## Locating a crystal of required Young's modulus among crystals that contain tin

Among 12 crystals that contain tin we look for a crystal whose Young's modulus is 74.49 GPa to within 6.00 GPa. Each candidate is calculated separately with PBEsol, using VASP 6.6.1. Earlier calculations have already determined the volume per atom of each candidate. These values are listed here.

| candidate | structure | volume per atom (Å³) |
|---|---|---|
| LiMgRhSn | F-43m | 15.97 |
| Hf2SiSnO8 | I-4m2 | 11.83 |
| SnPbTeSe | R3m | 29.72 |
| Cd2Sn2AsP3 | C2 | 25.78 |
| Ca2ZrSnS6 | P2_1/c | 21.65 |
| SnPb3F8 | Pm-3m | 16.84 |
| Be2GeSnP4 | I-4 | 18.38 |
| MnPd2Sn | Heusler | 15.80 |
| ZrHfSn2O8 | P-4m2 | 13.99 |
| MnRu2Sn | Heusler | 14.54 |
| Si3GeSn2 | Imm2 | 24.80 |
| ZrHf2SnO8 | P1 | 11.59 |

For crystals that contain tin, earlier results suggest that a larger volume per atom usually comes with a lower Young's modulus, so the choice follows that trend. The first candidate is Hf2SiSnO8. Its Young's modulus comes out as 185.78 GPa. A candidate with a larger volume per atom should bring the value down. The next one is Ca2ZrSnS6, whose volume per atom is 21.65 Å³, and it gives 84.29 GPa. The value is too high. Moving to a larger volume per atom, we calculate Si3GeSn2, whose volume per atom is 24.80 Å³, and obtain 104.20 GPa. With Si3GeSn2, the value went in the wrong direction. The volume per atom evidently does not decide the result on its own, and the search goes on. Since the value exceeds the target, we turn to a crystal with a larger volume per atom, Cd2Sn2AsP3 (25.78 Å³). Its result is 74.14 GPa. The search ends with Cd2Sn2AsP3, which gives 74.14 GPa, close enough to 74.49 GPa. This took four runs.